**The thickness of a film with (100) faces at which MoP2 (C2/m) attains a chosen density of states near the Fermi level**

We ask at which thickness of a film with (100) faces the density of states near the Fermi level of MoP2 (C2/m) reaches 0.395 states/eV per atom, within 0.010 states/eV per atom, and answer this with PBE calculations in CP2K 2026.2. Runs are available at 3.7, 7.4, 11.1 and 14.9 Å and at no other settings.

Beginning at 14.9 Å, we find 0.348 states/eV per atom. Because the first run was already at a limit of the range and came out too low, the remaining choices all fall on one side. 11.1 Å was next in line and produced 0.394 states/eV per atom. That result lies within the tolerance, and no further runs were needed. The search took two runs in total.